**Finding the biaxial strain in the (001) plane that sets the product of resistivity and mean free path of Ag (fcc)**

The aim is to find the biaxial strain in the (001) plane at which Ag (fcc) has a product of resistivity and mean free path of 8.360 ×10⁻¹⁶ Ω m² within 0.002 ×10⁻¹⁶ Ω m², using PBEsol calculations in the unnamed code. Runs are available only at -3, -2, -1 and 0 %.

The first run, at 0 %, gives 8.365 ×10⁻¹⁶ Ω m².

A run at one limit of the range gave a value that is too high. The search can only move inward from there. Next comes −2 %, with a result of 8.323 ×10⁻¹⁶ Ω m².

With the target bracketed by −2 % and 0 %, the setting −1 % between them comes next. It yields 8.356 ×10⁻¹⁶ Ω m².

The target of 8.360 ×10⁻¹⁶ Ω m² lies between the results for the neighbouring settings −1 % and 0 %, but neither is within the tolerance. The closest is −1 %, with 8.356 ×10⁻¹⁶ Ω m². A straight line between the two results reaches the target at about −0.6 %.